Question: which of 14 crystals of two elements has a maximum zone-centre phonon frequency without LO shift of 237.0 cm⁻¹, within 10.0 cm⁻¹? We calculate the maximum zone-centre phonon frequency without LO shift one candidate at a time, using MACE-MPA-0 in MACE. The table below shows the mean nearest-neighbour distance for each candidate. These values come from earlier calculations.

```
candidate           mean nearest-neighbour distance (Å)
ThCd2 (P6/mmm)                                    3.092
V7Rh (Im-3m)                                      2.595
TaW7 (Im-3m)                                      2.765
Ta3Pd (Pm-3n)                                     2.649
InSn3 (Cu3Au type)                                3.386
LaIn3 (Cu3Au type)                                3.389
Si5Ge3 (Cmm2)                                     2.388
CoSb2 (Pa-3)                                      2.570
WP (I4_1md)                                       2.443
Ge7Pb (I-42m)                                     2.512
Co3Pd (C2/m)                                      2.479
GeSn7 (Cm)                                        2.765
Ag2O (Pn-3m)                                      2.093
Al3Ru2 (P-3m1)                                    2.517
```

Among crystals of two elements, a larger mean nearest-neighbour distance mostly goes with a lower maximum zone-centre phonon frequency without LO shift. This comes from earlier results. It helps us pick the next candidate.

1. The first candidate is Ag2O. Its maximum zone-centre phonon frequency without LO shift comes out as 479.4 cm⁻¹.
2. Since the value is too high, we look for a larger mean nearest-neighbour distance. TaW7 has 2.765 Å. It gives 204.6 cm⁻¹.
3. A straight line through the last two points hits the target near a mean nearest-neighbour distance of 2.686 Å. The best remaining match is Ta3Pd, at 2.649 Å. Its result is 123.2 cm⁻¹.
4. Against expectation, Ta3Pd lands further from the target. Other factors besides the mean nearest-neighbour distance play a role. Since the value is too low, we look for a smaller mean nearest-neighbour distance. Si5Ge3 has 2.388 Å. It gives 406.7 cm⁻¹.
5. Drawing a straight line through the last two results gives a mean nearest-neighbour distance of about 2.544 Å. We pick CoSb2, whose mean nearest-neighbour distance of 2.570 Å is closest. It gives 227.7 cm⁻¹.

The result is close enough to the target. So this crystal is the one we wanted.